This section describes a search among 9 crystals of three elements for one whose Young's modulus equals 43.6 GPa, within 10.0 GPa. Each candidate is calculated individually with PET-OMat-S in UPET 0.3.1. The following table gives the volume per atom of each candidate, taken from previous calculations.

```
candidate	structure	volume per atom (Å³)
Ti2SiGe	C2/m	15.49
Fe8Co3Ni	Pm-3m	13.62
Nb2MnFe	P4/mmm	14.50
Si2Ge3Sn	Cmc2_1	24.22
Li2NdSm	Heusler	27.55
Fe3Pt2Re3	Amm2	13.72
YInN2	Cmmm	13.92
ZrSi2N3	P-3m1	9.47
Mg4Se3S	P3m1	25.94
```

For crystals of three elements, previous results indicate that the Young's modulus is mostly lower where the volume per atom is larger. The next candidate is chosen on this basis. For ZrSi2N3, the first crystal considered, the calculation gives 341.7 GPa. Since the result exceeds the target, the next candidate should have a larger volume per atom. Mg4Se3S, at 25.94 Å³, is selected and yields 42.6 GPa. The value agrees with the target of 43.6 GPa within the tolerance, so this crystal is the one being looked for.